Target: a volume per atom of 10.068 Å³ for AlGaIn2O6 (R3), within 0.030 Å³. The pressure is varied in r2SCAN runs with the unnamed code. Runs are possible only at 0, 2.5, 5, 7.5 and 10 GPa.

The first run, at 0 GPa, gives 10.590 Å³. The value so far is too high. Since pressure lowers the volume per atom, the next run uses 2.5 GPa, which gives 10.450 Å³. A straight line through the last two runs reaches the target at about 9.3 GPa. The nearest available setting, 10 GPa, gives 10.079 Å³. This meets the target of 10.068 Å³ within tolerance, and no further runs are needed.